Selecting from crystals of space group P6_3/mmc by minimum direct gap

Which of 9 crystals of space group P6_3/mmc has a minimum direct gap of 0.95 eV, within 0.06 eV? The minimum direct gap is calculated for one candidate at a time with vdW-DF-cx in SIESTA 5.4.2. From earlier calculations, the mean nearest-neighbour distance of every candidate is already known, as listed below.

| candidate | mean nearest-neighbour distance (Å) |
|---|---|
| GaAgO2 | 2.04 |
| WS2 | 2.42 |
| Na3Sb | 3.14 |
| K3P | 3.28 |
| MoSe2 | 2.55 |
| Si | 2.37 |
| ScN | 2.14 |
| MgF2 | 1.95 |
| InTe | 2.83 |

In earlier results for crystals of space group P6_3/mmc, those with a larger mean nearest-neighbour distance were mostly the ones with a smaller minimum direct gap. This is used to pick the next candidate.

A first calculation, for ScN, yields a minimum direct gap of 1.10 eV. Too high. Moving to a larger mean nearest-neighbour distance, the next choice is Si (2.37 Å), which yields 0.98 eV. The target of 0.95 eV is met within the tolerance by this crystal, and no further candidates are needed.